Which biaxial strain in the (001) plane puts the basal-plane phonon-limited resistivity at 300 K of ScAs (rock salt) where I want it

Target for ScAs (rock salt): a basal-plane phonon-limited resistivity at 300 K of 13.86 μΩ cm, within 0.50 μΩ cm. I change the biaxial strain in the (001) plane and calculate each setting with r2SCAN in the unnamed plane-wave code. I can only run the calculations at -2.4, -1.2, +1.2 and +2.4 %.

Run 1 at +2.4 %: 23.70 μΩ cm. My starting point was already at the end of the range, and the result there was too high. That leaves only one direction to go, so the next run was -1.2 %, which gave 15.39 μΩ cm.

By a straight line through the last two results, the target lies at about -1.9 %. I ran the nearest setting, -2.4 %, and got 13.82 μΩ cm. That matches 13.86 μΩ cm within tolerance. Done.